**Finding a target formation energy among crystals that contain cadmium**

Calculations with PBE+D3(BJ) in VASP, done one candidate at a time, were used to find which of 11 crystals that contain cadmium has a formation energy of −0.333 eV/atom, within 0.060 eV/atom.

For reference, here is the volume per atom of every candidate, taken from earlier calculations:

| candidate | volume per atom (Å³) |
|---|---|
| CdHg3Br8 (P-42m) | 33.2 |
| Cd3As2 (Pn-3m) | 25.9 |
| AlInCdS4 (R3m) | 22.7 |
| InCdAu2Sn (P-6m2) | 22.9 |
| CdH2O2 (P3m1) | 10.6 |
| CaCdH2F2 (Cmmm) | 14.0 |
| CdSn5O6 (Cm) | 17.4 |
| CdSiO3 (C2/m) | 12.1 |
| Cd8Se3S5 (P3m1) | 26.4 |
| Cd2AsCl (P3m1) | 29.2 |
| ZnCdCl4 (C2/m) | 23.1 |

The choice is guided by earlier results for crystals that contain cadmium, where a larger volume per atom mostly came with a higher formation energy.

1. Starting with Cd8Se3S5, the formation energy comes out as −0.619 eV/atom.
2. Since the value is too low, a larger volume per atom is needed. Cd2AsCl, with 29.2 Å³, gives −0.330 eV/atom.

This crystal meets the target within the tolerance. Total: two runs.